# Setting the in-plane stress of Mg2Zn3CdO6 (Pmmm) through the biaxial strain in the (001) plane

To find the biaxial strain in the (001) plane for which the in-plane stress of Mg2Zn3CdO6 (Pmmm) is −4.6 GPa (within 0.5 GPa), I ran a series of PET-OMat-S calculations in UPET 0.3.1. Only -1.6, -0.8, +0.8 and +1.6 % can be used as settings.

I started at +0.8 %, which gives 2.2 GPa. I found the value to be too high. As more stretching needs more tensile stress, the next setting to try was −1.6 %, and it gave −4.7 GPa. That is close enough to the target of −4.6 GPa, and no further runs were needed. An interpolation between the runs places exactly −4.6 GPa at about −1.565 %.